The question considered here is the biaxial strain in the (001) plane at which Cs4CdPb3Br12 (Im-3m) attains a volume per atom of 38.56 Å³, with a tolerance of 0.10 Å³. Calculations with PBEsol, carried out in VASP, are used to answer it. Calculations are available only at -1.2, 0, +1.2 and +2.4 %.

A first calculation at +2.4 % yields 40.09 Å³.

The value obtained so far is too high. Since stretching a crystal usually gives it more volume, the next setting is +1.2 %, which gives 39.31 Å³.

A linear estimate from the last two runs places the target at about 0.0 %. The run is made at 0 %, the nearest available setting, and gives 38.54 Å³.

With this result inside the tolerance, the search is complete after three runs.

A complete list of the runs, in the order in which they were made, is given in the table below.

```
strain (%)  volume per atom (Å³)
2.4                        40.09
1.2                        39.31
0                          38.54
```